Finding a crystal with a wanted maximum zone-centre phonon frequency without LO shift among crystals of space group Pnnm

This search goes through 8 crystals of space group Pnnm to find one with a maximum zone-centre phonon frequency without LO shift of 401.7 cm⁻¹, within 9.0 cm⁻¹. The maximum zone-centre phonon frequency without LO shift is calculated with r2SCAN+D4 in the unnamed plane-wave code, one candidate at a time.

The table below collects the mean nearest-neighbour distance for all candidates, known from earlier calculations.

```
candidate  mean nearest-neighbour distance (Å)
CaF2                                     2.242
CaCl2                                    2.734
GaSe                                     2.445
GaS                                      2.315
CaBr2                                    2.887
CaI2                                     3.117
InSe                                     2.644
AlSe                                     2.426
```

Since earlier results for crystals of space group Pnnm show that a larger mean nearest-neighbour distance mostly comes with a lower maximum zone-centre phonon frequency without LO shift, the mean nearest-neighbour distance gives us a hint about where to look.

As a first try, CaCl2 gives 253.6 cm⁻¹. That falls short, so the next candidate is GaS, with a smaller mean nearest-neighbour distance of 2.315 Å. Its result is 404.1 cm⁻¹. That value is close enough to the target of 401.7 cm⁻¹, and this crystal is the one the search was after. It took two runs.